# Finding the biaxial strain in the (110) plane that gives InAgPt6 (P4/mmm) a target volume per atom

At what biaxial strain in the (110) plane does the volume per atom of InAgPt6 (P4/mmm) reach 15.854 Å³, to within 0.020 Å³? This is answered with a series of r2SCAN calculations in VASP. Runs are possible at -2, -1, 0, +1 and +2 % and at no other setting.

We start at +2 %, which gives 16.275 Å³. At this point the result is too high. It is known that stretching a crystal usually gives it more volume, so the search moves to 0 %, obtaining 15.959 Å³. A straight line through the last two runs reaches the target at about -0.7 %. The nearest available setting is -1 %, which gives 15.852 Å³. This lies within the tolerance, so the search ends.